## How the strain along [010] under uniaxial stress is chosen to give Ga2AsP (Pmc2_1) a wanted band gap

At which strain along [010] under uniaxial stress does the band gap of Ga2AsP (Pmc2_1) come to 0.411 eV, within 0.010 eV? This is found out here by a series of calculations with LDA, carried out in CP2K. A different method, PBE, had been used to relax the crystal structures before these calculations were made. For this question, the settings at which runs can be carried out are 0, +1.2, +2.4 and +3.6 %, and no others.

The search is started at 0 %, where 0.575 eV is obtained. The search was started at an extreme setting, and the result came out too high. Only one direction is left open. With +2.4 %, the next run yields 0.405 eV. The target is therefore met within the tolerance, and the search ends here after two runs. When the results of the runs are interpolated, a setting of about +2.32 % is found for exactly 0.411 eV.